The transverse strain of Si3Ge5 (Pmm2) is to be brought to -0.30 %, within 0.03 %, by varying the strain along [100] under uniaxial stress. Each run is a PBEsol calculation in GPAW 26.7.0. Runs are possible only at the following settings: -1.5, -0.75, +0.75 and +1.5 %.

First run: -0.75 %, giving 0.15 %. So far the value is too high, and a crystal that is stretched in one direction usually shrinks across it. Hence the next run uses +1.5 %. Result: -0.31 %. The target -0.30 % is met within the tolerance, and the search ends. Interpolating between the runs gives about +1.451 % for exactly -0.30 %.